For Ru (hcp), we look for the thickness of a film with (0001) faces that brings the mean nearest-neighbour distance to 2.588 Å, to within 0.004 Å, using PBEsol calculations in VASP. Runs can be done only at 4.2, 8.5, 12.7 and 17 Å, and at no other settings.

The first run, at 4.2 Å, gives 2.512 Å. Run one used an extreme setting, and its value was too low. That leaves settings on one side only, and 8.5 Å comes next, giving 2.572 Å.

The last step went the right way but not far enough, so the next run goes further, to 12.7 Å. It gives 2.586 Å. That is within tolerance of the target, so the search stops here after three runs.